We seek, among 9 crystals of space group Pa-3, a crystal with a maximum zone-centre phonon frequency without LO shift of 805.9 cm⁻¹ to within 20.0 cm⁻¹. Each candidate is calculated in turn with PBEsol, using Quantum ESPRESSO 7.5.

The table below gives the bulk modulus of every candidate, taken from earlier calculations.

```
candidate  bulk modulus (GPa)
AuSb2                   87.00
CuS2                    95.79
RuS2                   198.23
SiO2                   331.42
RuSe2                  161.72
PdAs2                  129.34
SnO2                   213.01
OsSe2                  180.61
GeO2                   257.72
```

Among crystals of space group Pa-3, a higher bulk modulus has mostly gone together with a higher maximum zone-centre phonon frequency without LO shift in earlier results. The search makes use of this tendency.

1. For the first candidate, OsSe2, the maximum zone-centre phonon frequency without LO shift is found to be 275.1 cm⁻¹.
2. To raise the result, a crystal with a higher bulk modulus is chosen, namely SiO2 at 331.42 GPa, and it yields 806.0 cm⁻¹.

This is the crystal that was sought, and the search ends here.